Using MACE-MPA-0+D3(BJ) in MACE, we compute the volume per atom of 10 crystals that contain scandium one by one until a candidate reaches 10.2 Å³ within 0.1 Å³. The following table gives the known mean atomic mass of each candidate.

| candidate | structure | mean atomic mass (u) |
|---|---|---|
| KScO2 | I4_1/amd | 29.01 |
| Y3Sc4N7 | R-3m | 38.90 |
| ScInO3 | P6_3/mmc | 41.55 |
| Sc3SbTe4Se2 | Pm | 92.50 |
| YScO3 | C2/m | 36.37 |
| YSc2InO6 | R3 | 38.96 |
| YScO3 | R3c | 36.37 |
| Sr2ScNbO6 | P4/mmm | 40.91 |
| Sc2AlGaO6 | R-3 | 28.26 |
| Sc2ZnSnO6 | P-6m2 | 37.00 |

In earlier results for crystals that contain scandium, crystals with a higher mean atomic mass mostly show a larger volume per atom. The search relies on this trend. The first candidate is YScO3 (R3c), whose volume per atom comes out at 12.9 Å³. The value exceeds the target. We therefore choose Sc2AlGaO6, whose mean atomic mass is lower at 28.26 u, and obtain 10.2 Å³. The crystal thus meets the target of 10.2 Å³, and no further candidate is needed.